I have 14 crystals that contain vanadium to choose from and want one with a maximum zone-centre phonon frequency without LO shift of 346.56 cm⁻¹, within 30.00 cm⁻¹. The maximum zone-centre phonon frequency without LO shift is calculated with PBEsol in VASP, candidate by candidate.

Earlier calculations give the mean nearest-neighbour distance of each candidate, listed in the table below.

| candidate | structure | mean nearest-neighbour distance (Å) |
|---|---|---|
| ScVAlAs | Pmn2_1 | 2.563 |
| YV2InO8 | I-4 | 1.822 |
| LuVO4 | I4_1/amd | 1.793 |
| VAlTe4 | I-4 | 2.518 |
| Rb2KVO8 | I-42m | 1.815 |
| HfVCN | R3m | 2.136 |
| K2NbVO6 | Fm-3m | 2.072 |
| Nb3VC4 | Pm-3m | 2.192 |
| NbV2W | Heusler | 2.671 |
| TiVO3 | cubic perovskite | 2.054 |
| Ta3VO10 | Amm2 | 1.823 |
| VSiGe | I4mm | 2.578 |
| BiVO4 | I4_1/a | 1.843 |
| VWSi4 | P4/mmm | 2.541 |

Within crystals that contain vanadium, the earlier data show that a larger mean nearest-neighbour distance usually means a lower maximum zone-centre phonon frequency without LO shift. This guides which crystal I look at next. The first candidate is LuVO4. Its maximum zone-centre phonon frequency without LO shift comes out as 905.10 cm⁻¹. Since the value is too high, I choose a crystal with a larger mean nearest-neighbour distance, namely VAlTe4 at 2.518 Å. Its result is 318.18 cm⁻¹. That matches the target of 346.56 cm⁻¹, and I stop after two runs.